Search over thickness of a film with (111) faces for a target minimum direct gap in BaF2 (fluorite)

We look for the thickness of a film with (111) faces that gives BaF2 (fluorite) a minimum direct gap of 7.727 eV, to within 0.020 eV, using HSE06 in VASP 6.6.1. The structures come from an earlier relaxation with PBE, a different method from the one used here. The setup allows runs at 3.6, 7.2, 10.9 and 14.5 Å and at no other settings.

The run at 10.9 Å gives 7.780 eV.

That is too high, and one run does not show which way to go. A second run at 3.6 Å gives 7.331 eV.

Since the results at 3.6 Å and 10.9 Å bracket the target, we try 7.2 Å, which lies in between, and get 7.740 eV.

This meets the target of 7.727 eV, so no further runs are needed.